Target for this series: a band gap of 2.69 eV for SrS (rock salt), within 0.01 eV, by adjusting the pressure. Calculations are done with r2SCAN in VASP. Only the settings 0, 2, 4, 6 and 8 GPa were available for the calculations.

The series began at 0 GPa, with a result of 2.90 eV.

Because the first run was made at the extreme setting and its result was too high, the search can proceed in one direction only. The run at 4 GPa followed and gave 2.76 eV.

A linear estimate from the last two results places the target near 6.0 GPa. The run at 6 GPa, the closest setting available, gave 2.69 eV.

The result at 6 GPa, 2.69 eV, falls within the tolerance. The target of 2.69 eV was thus met after three runs.